For Be2C (antifluorite), the phonon-limited electron mobility at 300 K should reach 2177.25 cm²/(V s), give or take 6.00 cm²/(V s). The setting varied is the strain along [111] under uniaxial stress, and each run uses PBEsol in Quantum ESPRESSO. Mobilities combine HSE06 bands (VASP) with GGA electron–phonon couplings (Quantum ESPRESSO). Runs are available only at the following settings: -0.8, 0, +0.8 and +1.6 %.

The first calculation is done at +1.6 % and comes out at 2063.07 cm²/(V s). The search started at one end of the range of settings. That first value was too low, so the search has to head the other way. Trying +0.8 % gives 2180.13 cm²/(V s). This result is close enough to the target of 2177.25 cm²/(V s), and the search stops after two runs.